Target: in-plane stress of GaBP2 (P3m1) equal to 2.1 GPa, tolerance 0.4 GPa. Variable: biaxial strain in the (0001) plane. Method: PBE+D3(BJ). Program: GPAW. Runs are available only at the following settings: -1.6, -0.8, +0.8 and +1.6 %.

At −0.8 %, the calculated value is −2.0 GPa.

The current result is too low. It is known that more stretching needs more tensile stress. Accordingly, +0.8 % is chosen next. Result: 1.9 GPa.

This is within the tolerance, and the search ends.